### The lattice parameter a of crystals with the cubic perovskite structure: a search for a target value

The task is to find, among 12 crystals with the cubic perovskite structure, a crystal with a lattice parameter a of 4.543 Å, give or take 0.060 Å. Calculations with MS2, carried out in VASP 6.6.1, are made for one candidate after another. The mean atomic mass is already known for every candidate, and the table below lists it.

| candidate | mean atomic mass (u) |
|---|---|
| CsGeCl3 | 62.38 |
| YGaRh3 | 93.47 |
| PbTiO3 | 60.61 |
| SrTiO3 | 36.70 |
| BaPbO3 | 78.51 |
| NaTaO3 | 50.39 |
| SrRuO3 | 47.34 |
| AlInO3 | 37.96 |
| CaSnO3 | 41.36 |
| BaNbO3 | 55.65 |
| YAlO3 | 32.78 |
| CsSnCl3 | 71.59 |

The choice of candidates is guided by what earlier results show for crystals with the cubic perovskite structure, namely that those with a higher mean atomic mass mostly have a larger lattice parameter a.

The first candidate is PbTiO3, and its lattice parameter a comes out as 3.922 Å. Since the value lies below the target, we turn to a crystal with a higher mean atomic mass, namely BaPbO3 with 78.51 u, and obtain 4.306 Å. A linear estimate from the last two results places the target at a mean atomic mass of roughly 89.56 u. Among those left, YGaRh3, with 93.47 u, is nearest, and its result is 4.507 Å. This crystal is therefore the one the search was looking for.